Identification of a crystal with the required electronic permittivity among crystals that contain gallium

Which of 11 crystals that contain gallium has an electronic permittivity of 3.8, within 0.3? Candidates are calculated one after another with PBEsol in VASP.

Earlier calculations give the following values of minimum direct gap for the candidates.

```
candidate,structure,minimum direct gap (eV)
Al5GaN6,P31m,3.72
MgAlGaO4,Imma,3.90
Zn2GaCuS4,I-42m,1.30
AlGaInP3,Imm2,1.42
YGaO3,P6_3/mmc,2.95
MgGaInO4,R3m,2.21
Na2GaH4ClO4,P4/nmm,4.12
Na2AlGaO4,P-3m1,1.48
AlGaIn2O6,P-6m2,2.11
Sc3GaN4,P-43m,1.95
AlGa3P4,P-43m,1.52
```

Among crystals that contain gallium, a larger minimum direct gap has mostly been found together with a lower electronic permittivity in earlier calculations, and the search is guided accordingly. The search starts with AlGaIn2O6, for which 4.2 is obtained. This is too high, so a crystal with a larger minimum direct gap is taken next: MgGaInO4, with 2.21 eV. It gives 4.0. This crystal is therefore the one that was sought, and the search ends.